Our question concerns SiGe2Sn3 (Imm2): for which biaxial strain in the (001) plane is its mean nearest-neighbour distance equal to 2.576 Å, within a tolerance of 0.001 Å? We answer it by calculation, using tblite 0.8.0 with GFN1-xTB. In the present case, a calculation can be run at -2, -1, 0, +1 and +2 % only.

At −1 %, the calculated value is 2.583 Å. The current value is too high. From physics we expect the following: stretching a crystal usually moves its atoms apart. Following this, we continue with −2 % and obtain 2.576 Å. The value agrees with the target of 2.576 Å within the tolerance, which concludes the search after two runs.